## Target minimum direct gap in crystals that contain bismuth

The target is a minimum direct gap of 1.227 eV, within 0.100 eV. The candidates are 11 crystals that contain bismuth. They are calculated one after the other with r2SCAN in the unnamed code. Structure relaxation was done separately, with PBEsol. The mean atomic mass is known for every candidate. It is given below:

\begin{tabular}{lr}
\hline
candidate & mean atomic mass (u) \\
\hline
Bi4SeS5 (P2\_1/m) & 107.5 \\
BaMn2Bi2 (I4/mmm) & 133.0 \\
AlBiO3 (R3c) & 56.8 \\
LaAl2BiO6 (P4/nbm) & 49.8 \\
Pb2Bi2Te5 (Cm) & 163.4 \\
Na2BiSbTe4 (C2/m) & 110.9 \\
Bi2Se3 (Pnma) & 131.0 \\
In2Ag3BiO6 (C2/m) & 71.5 \\
K2BiSbTe4 (C2/m) & 114.9 \\
Bi2SeO2 (I4/mmm) & 105.8 \\
InBiS3 (R3c) & 84.0 \\
\hline
\end{tabular}

Earlier results for crystals that contain bismuth show that a higher mean atomic mass mostly goes with a smaller minimum direct gap. This guides the choice among these candidates.

1. For the first candidate, AlBiO3, the minimum direct gap is 3.469 eV.
2. This is too high. The next candidate should have a higher mean atomic mass. Bi2Se3, at 131.0 u, gives 1.255 eV.

This crystal is the one we were looking for. The search ends after two runs.